Goal: find, among 12 crystals that contain gallium, one with a minimum direct gap of 0.44 eV (±0.07 eV). Each candidate is calculated in turn with r2SCAN in GPAW. Earlier calculations give the volume per atom of each candidate:

```
candidate           volume per atom (Å³)
Ga4InN5 (I-4)                       12.4
GaAlSb2 (R3m)                       29.0
ScGaO3 (R32)                        10.7
KGaSe2 (I-42d)                      28.8
Ga2AsP (P-4m2)                      21.7
YGaN2 (P-4m2)                       14.7
Ca2GaCuSe4 (I-42m)                  28.1
AlGa4As5 (R3m)                      22.9
GaInS3 (R3c)                        20.2
Ga2CdGeAs4 (I-42m)                  24.0
Ga2CdSnAs4 (I-42m)                  25.5
GaAlSb2 (Pmc2_1)                    29.0
```

Among crystals that contain gallium, those with a larger volume per atom have mostly had a smaller minimum direct gap in earlier results. That guides which candidate to try. First candidate Ga4InN5, result 1.56 eV. Too high. A larger volume per atom should help, so GaInS3 (20.2 Å³) comes next and yields 0.94 eV. A straight line through the last two results puts the target at a volume per atom of about 26.5 Å³. Closest among those left is Ga2CdSnAs4 (25.5 Å³), which gives 0.23 eV. Linear estimate: the target sits at a volume per atom near 23.9 Å³. Of the remaining candidates, Ga2CdGeAs4 (24.0 Å³) is closest, giving 0.45 eV. So this one matches 0.44 eV, and the search ends here.